**Finding the pressure that gives W3Se4O5 (Amm2) a chosen lattice parameter a**

We want the pressure at which W3Se4O5 (Amm2) has a lattice parameter a of 3.7101 Å. A deviation of up to 0.0030 Å is acceptable. The calculations use rev-vdW-DF2 in Quantum ESPRESSO. Runs are available only at 0, 0.5, 1, 1.5 and 2 GPa.

First run: at 0 GPa, the result is 3.7567 Å. At this point the value is too high. A known fact helps here: pressure usually shortens the lattice parameters. It points the search toward 0.5 GPa. The value for 0.5 GPa is 3.7418 Å. By a linear estimate, the target lies at about 1.56 GPa. The nearest setting available is 1.5 GPa, which yields 3.7115 Å. That result is close enough to the target of 3.7101 Å. The search stops here.